Finding a target lattice parameter a among crystals of the NiAs type

Among 14 crystals of the NiAs type, which one has a lattice parameter a of 3.82 Å, within 0.05 Å? I find out with SevenNet-l3i5 calculations in SevenNet, one crystal at a time.

For each candidate I already have the mean atomic mass, shown in the table below.

```
candidate  mean atomic mass (u)
IrPb                     199.71
NiS                       45.38
ZnSe                      72.18
NiTe                      93.15
LiBi                     107.96
MoN                       54.98
TaAs                     127.94
NiBi                     133.84
CoSi                      43.51
SiC                       20.05
NiSe                      68.83
MnSb                      88.35
InN                       64.41
ZnAu                     131.18
```

To pick candidates, I rely on what earlier results show for crystals of the NiAs type: those with a higher mean atomic mass mostly have a larger lattice parameter a.

1. Starting with NiBi, I find 4.16 Å.
2. The result is above the target. I therefore choose LiBi, with a lower mean atomic mass of 107.96 u, and get 4.47 Å.
3. This does not follow the rule of thumb: the result for LiBi is further from the target. So mean atomic mass is not everything, and the search goes on. Since the value is too high, I move to NiS, whose mean atomic mass is lower at 45.38 u. The result is 3.44 Å.
4. I draw a straight line through the last two points and read off a mean atomic mass of about 68.47 u. Among those left, NiSe (68.83 u) is nearest, and I get 3.70 Å.
5. A straight line through the last two results puts the target at a mean atomic mass of about 79.65 u. Of the candidates left, ZnSe comes nearest (72.18 u), and it gives 3.79 Å.

So this crystal is the one I wanted, and I stop here.